## Identifying a crystal with a chosen minimum optical phonon frequency among crystals that contain tellurium

Among 10 crystals that contain tellurium, the aim is a minimum optical phonon frequency of 11.8 cm⁻¹ (tolerance 1.0 cm⁻¹). Candidates are calculated one by one using PBE+D3 in CP2K 2026.2.

For each candidate, the bulk modulus is known from earlier calculations and is listed below.

| candidate | structure | bulk modulus (GPa) |
|---|---|---|
| LiIn2AgTe4 | I-4 | 35.29 |
| Hg3TeSeS | P3m1 | 46.44 |
| BiSbTe2Se | R3m | 25.57 |
| GaInTeSe | R3m | 24.88 |
| Zn2Cd2TeS3 | P3m1 | 57.23 |
| GaInTeSe | P-6m2 | 27.00 |
| Cd5Hg2TeS6 | R3m | 53.44 |
| LiSbTe2 | R-3m | 37.49 |
| Sb2Te2S | R3m | 38.54 |
| ZnCdTe2 | P3m1 | 43.04 |

For crystals that contain tellurium, a lower minimum optical phonon frequency has mostly been found together with a higher bulk modulus, and the selection relies on this. We start with LiIn2AgTe4, which gives 32.3 cm⁻¹. This is too high, so a crystal with a higher bulk modulus follows: Hg3TeSeS, with 46.44 GPa. It gives 11.9 cm⁻¹. With the target of 11.8 cm⁻¹ met, this crystal is the one sought, found after two runs.